# The share of Sc replaced by Y needed for a chosen volume per atom in Sc5InN6 (C2/m)

The question is at which share of Sc replaced by Y the volume per atom of Sc5InN6 (C2/m) reaches 14.47 Å³, within 0.10 Å³. We answer it with PBE calculations in VASP 6.6.1. The settings we can actually compute are 0, 40, 60, 80 and 100 %, and no others.

The first run, at 0 %, gives 11.79 Å³. The first run used a setting at the end of the range. Its result was too low. Only settings on one side remain. The next run uses 60 %. It gives 13.46 Å³.

Drawing a line through the last two points puts the target near 96 %. We take 100 %, the closest option, and get 14.49 Å³. The result matches 14.47 Å³ within the tolerance, which ends the search after three runs.